We now use UPET 0.3.1 and PET-MAD-S 1.6 to find out at what pressure the isotopically pure lattice thermal conductivity at 300 K of CaTe (rock salt) comes to 17.68 W/(m K), allowing a tolerance of 1.00 W/(m K). Each calculation has to use one of the settings listed here: 0, 2, 4, 6 and 8 GPa.

Starting at 0 GPa, we obtain 8.88 W/(m K).
Because the first run was already at an extreme setting and came out too low, only settings in the other direction remain. We therefore move to 2 GPa, which gives 12.28 W/(m K).
A straight line through the last two runs reaches the target at about 5.2 GPa. The nearest setting available is 6 GPa, which gives 24.12 W/(m K).
The last two runs define a straight line, which crosses the target near 3.8 GPa. The closest setting on offer is 4 GPa. It gives 17.34 W/(m K).
This lies within the tolerance, so the search is finished after four runs.